We search 12 crystals that contain barium for an elastic constant C11 of 85.70 GPa. The tolerance is 10.00 GPa. Candidates are calculated one at a time with PBEsol in VASP. The following table lists the formation energy of the candidates. All values come from earlier calculations.

| candidate | structure | formation energy (eV/atom) |
|---|---|---|
| Ba2ZrPbO6 | P4/mmm | -2.5856 |
| BaICl | half-Heusler | -2.2176 |
| BaNa2S2 | P-3m1 | -1.4972 |
| Ba3GeS4 | Pm-3m | -1.4922 |
| Rb2BaMgP2O8 | P-3m1 | -2.6197 |
| Ba2ZrNbO6 | P4/mmm | -3.1688 |
| BaTi2SnO6 | Fm-3m | -2.7639 |
| BaNa2NCl | P4/mmm | -0.7330 |
| BaSnS2 | R-3m | -1.2181 |
| K2BaS2 | P-3m1 | -1.4535 |
| Ba3ZrTi2O9 | P-3m1 | -3.2764 |
| BaCaHf2O6 | P4/mmm | -3.4164 |

For crystals that contain barium, formation energy and elastic constant C11 tend to move in opposite directions. A higher formation energy mostly means a lower elastic constant C11. This trend steers the search.

We start with BaNa2NCl. The result is 65.95 GPa. The result is too low. BaSnS2 has a lower formation energy, namely -1.2181 eV/atom. It comes out at 83.33 GPa. The target was 85.70 GPa. This crystal meets it, so the search stops here.